## A search of crystals that contain indium for a prescribed Young's modulus

Calculations with PET-OMat-S in UPET are made, one candidate after another, to find which of 10 crystals that contain indium reaches a Young's modulus of 372.6 GPa within 1.0 GPa. The table below gives, for each candidate, the mean nearest-neighbour distance obtained in earlier calculations.

| candidate | mean nearest-neighbour distance (Å) |
|---|---|
| ZnIn2S4 (spinel) | 2.472 |
| In2NiCu2Ag3 (Amm2) | 2.736 |
| Al3In3Ni2 (P2/m) | 2.649 |
| Ga2In2As3N (Pm) | 2.330 |
| GaIn2Sb2As (Pmn2_1) | 2.657 |
| AlIn3BiAs3 (R3m) | 2.669 |
| AlIn4SbAs4 (P1) | 2.605 |
| YAl10InN12 (P-1) | 2.002 |
| Al4GaInAs6 (P3m1) | 2.493 |
| In3BP4 (Pm) | 2.281 |

Among crystals that contain indium, a larger mean nearest-neighbour distance has generally gone together with a lower Young's modulus in earlier results, and the search makes use of this. Starting with Ga2In2As3N, one obtains a Young's modulus of 80.5 GPa. The value lies below the target. The search therefore turns to YAl10InN12, whose mean nearest-neighbour distance of 2.002 Å is smaller, and obtains 371.9 GPa. Since this result is within the tolerance, the crystal in question is the one looked for.